For NiPd2IrGe2 (P-4m2), the aim is a density of 11.849 g/cm³, within 0.006 g/cm³. The question is what strain along [100] under uniaxial stress gets there, and PBEsol calculations in VASP answer it. Not every setting is open to calculation. Runs can be carried out at -2.4, -1.2, 0, +1.2 and +2.4 % only.

Starting at +2.4 %, the calculation gives 11.736 g/cm³. The result so far is too low, and physics points the way: stretching a crystal usually lowers its density. Moving accordingly to +1.2 % gives 11.767 g/cm³. Drawing a straight line through the last two results points to roughly -2.0 %. The closest setting on offer, -2.4 %, yields 11.850 g/cm³. That meets the target within the tolerance, so no further runs are needed.

The table that follows gathers every run in this search, from first to last.

| strain (%) | density (g/cm³) |
|---|---|
| 2.4 | 11.736 |
| 1.2 | 11.767 |
| -2.4 | 11.850 |